We search 14 crystals with the Heusler structure that contain copper for a maximum zone-centre phonon frequency without LO shift of 168 cm⁻¹, within 8 cm⁻¹. Each candidate needs its own calculation. These use PBEsol in GPAW. The table below lists the volume per atom of each candidate from earlier calculations.

```
candidate  volume per atom (Å³)
LuInCu2                  16.773
LuTlCu2                  17.139
CuHg2Bi                  22.083
ZrAlCu2                  14.732
Al2CoCu                  12.104
CuAu2Sn                  17.362
MnAlCu2                  12.564
Co2CuSn                  12.562
CuAg2Sn                  17.007
Al2CuIr                  13.324
AlCu2Ag                  13.528
CuAgPd2                  14.454
LiLuCu2                  16.253
Mg2CdCu                  17.580
```

Earlier data on crystals with the Heusler structure that contain copper help here. In these, the maximum zone-centre phonon frequency without LO shift is mostly lower where the volume per atom is larger. This tells us which candidate to try.

1. We start with LiLuCu2. The result is 342 cm⁻¹.
2. The result is above the target. The next candidate should have a larger volume per atom. We take CuHg2Bi, whose volume per atom is 22.083 Å³. It gives 81 cm⁻¹.
3. Too low. We move to a smaller volume per atom and choose CuAu2Sn (17.362 Å³). The result is 128 cm⁻¹.
4. The result is below the target. The next candidate should have a smaller volume per atom. We take CuAg2Sn, whose volume per atom is 17.007 Å³. It gives 147 cm⁻¹.
5. This is too low. So we pick a crystal with a smaller volume per atom: LuInCu2, with 16.773 Å³. It gives 164 cm⁻¹.

This crystal meets the tolerance. The search ends after five runs.